Search over pressure for AlPd3Pb2Br2 (Imm2): the lattice parameter c should come to 20.84 Å within 0.08 Å. Calculations: rev-vdW-DF2, VASP. Calculations can be done at 0, 1.5, 3 and 4.5 GPa only.

The first run, at 0 GPa, gives 21.98 Å.

So far the result is too high. Because pressure usually shortens the lattice parameters, the search moves to 3 GPa. The result there is 20.80 Å. That is near enough to 20.84 Å, so the search ends after two runs.